At what strain along [010] under uniaxial stress does the effective hole mass of KTlO (C2/m) reach 1.556 mₑ, within 0.008 mₑ? Calculations with mBJ in VASP 6.6.1 answer this. Before these calculations, each structure had been relaxed with PBEsol. Runs are available only at -3.6, -2.4, -1.2 and 0 %.

The first calculation is done at 0 %. It gives 1.578 mₑ. The first run sat at the edge of the available settings. It came out too high. Settings on only one side are left to try. The run with -2.4 % gives 1.496 mₑ.

A linear estimate from the last two runs puts the target near -0.6 %. The run is made at -1.2 %, the closest available setting. The result is 1.540 mₑ. Between -1.2 % and 0 % there is no further setting. The target of 1.556 mₑ lies between their two results. Each misses it by more than the tolerance. The closer is -1.2 %, giving 1.540 mₑ. A linear estimate places the target near -0.7 %.

The following table collects the runs discussed above, from first to last.

| strain (%) | hole mass (mₑ) |
|---|---|
| 0 | 1.578 |
| -2.4 | 1.496 |
| -1.2 | 1.540 |